We search 11 crystals of three elements for one with a minimum direct gap of 2.131 eV to within 0.090 eV. Candidates are calculated one after another using r2SCAN+rVV10 in VASP. For each candidate, the volume per atom from earlier calculations is given in the table below.

| candidate | structure | volume per atom (Å³) |
|---|---|---|
| AlClO | Pmmn | 14.632 |
| GeSiC2 | P-4m2 | 11.050 |
| AlIn2Sb3 | P3m1 | 32.854 |
| LiZnP | half-Heusler | 15.353 |
| Ge3PbTe4 | Pm | 29.310 |
| Mo3SnS8 | P-6m2 | 19.107 |
| LiNbO3 | P4mm | 12.772 |
| In4Se3S | P3m1 | 28.811 |
| La2GeBr2 | R-3m | 33.469 |
| Mo2Te3S | Cm | 24.010 |
| Li2PtH4 | I4/mmm | 9.254 |

Earlier results for crystals of three elements show a tendency for the minimum direct gap to be smaller when the volume per atom is larger. This is used to guide the selection.

Starting with LiNbO3, we obtain a minimum direct gap of 2.966 eV.

The result lies above the target. Moving to a larger volume per atom, we calculate LiZnP (volume per atom 15.353 Å³) and find 2.193 eV.

This crystal is therefore the one that was sought, and the search ends after two runs.